The formation energy of 12 crystals that contain aluminium is calculated one by one with PW91 (GPAW) until one reaches −1.52 eV/atom within 0.03 eV/atom.

From earlier calculations, mean nearest-neighbour distance is already available for each candidate:

| candidate | mean nearest-neighbour distance (Å) |
|---|---|
| Al4As3P (Amm2) | 2.44 |
| ScAlN2 (R-3m) | 2.13 |
| Ga3AlAs4 (P-43m) | 2.49 |
| AlGaSe3 (Cm) | 2.47 |
| TaAl3 (I4/mmm) | 2.73 |
| GaAlN2 (P3m1) | 1.93 |
| AlIn3As3P (Amm2) | 2.53 |
| TiAl6W (P4/mmm) | 2.70 |
| TiAl3 (I4/mmm) | 2.72 |
| AlCu (P4/mmm) | 2.62 |
| AlGaInP3 (Imm2) | 2.42 |
| LiAl3 (Cu3Au type) | 2.85 |

The choice of candidates relies on earlier results for crystals that contain aluminium, in which a larger mean nearest-neighbour distance has mostly come with a higher formation energy.

AlCu first. Result −0.16 eV/atom. Above target. The next candidate, ScAlN2, has a smaller mean nearest-neighbour distance of 2.13 Å and returns −1.53 eV/atom. This crystal fits. No further candidates checked.